Search for a target transverse speed of sound among crystals of two elements

The search seeks, among 13 crystals of two elements, one with a transverse speed of sound of 3.4 km/s to within 0.2 km/s, calculating each candidate in turn with LDA in SIESTA. Earlier calculations provide the volume per atom for every candidate, as shown below.

```
candidate,structure,volume per atom (Å³)
ZrRu,CsCl type,16.608
RuSb2,Pnnm,21.073
PdTe,NiAs type,20.902
RuS2,Pa-3,14.417
VFe3,Cu3Au type,10.354
CdSe,NiAs type,22.308
HgTe,zinc blende,33.694
PtPb2,fluorite,24.834
InP,zinc blende,25.110
VN,rock salt,8.348
NbAs,I4_1md,17.075
AlN,rock salt,8.095
CaTe,rock salt,30.263
```

For crystals of two elements, earlier results indicate that the transverse speed of sound mostly falls as the volume per atom rises: a larger volume per atom usually means a lower transverse speed of sound. This informs the selection. Starting with PdTe, the result is 1.7 km/s. To raise the result, RuS2, with a smaller volume per atom of 14.417 Å³, is calculated next: 4.7 km/s. From the last two results, a linear estimate gives a volume per atom of about 17.227 Å³. The closest candidate left is NbAs (17.075 Å³), which gives 3.3 km/s. NbAs gives 3.3 km/s, meeting the target after three runs.